There are 14 candidates, all of them crystals with the zinc-blende structure. We want one with a maximum zone-centre phonon frequency without LO shift of 360 cm⁻¹, accurate to 10 cm⁻¹. The calculations use PBEsol, run in GPAW.

Earlier calculations give the bulk modulus of each candidate. The table below lists these values.

```
candidate,bulk modulus (GPa)
GaP,86.89
ZnS,79.08
GeSn,53.23
GaAs,70.70
MgSe,47.98
AlAs,72.28
GaBi,42.73
ZnSe,65.43
CuBr,54.25
AlN,202.10
ZnO,145.35
AlP,86.81
AlSb,54.26
InP,67.93
```

Among crystals with the zinc-blende structure, a higher bulk modulus mostly goes with a higher maximum zone-centre phonon frequency without LO shift. This is known from earlier results. It helps us choose the next candidate.

First we take ZnO. Its maximum zone-centre phonon frequency without LO shift is 385 cm⁻¹.

This is too high. So we choose a crystal with a lower bulk modulus: GaP, with 86.89 GPa. It gives 365 cm⁻¹.

This is within the tolerance. So this crystal is the one we were looking for.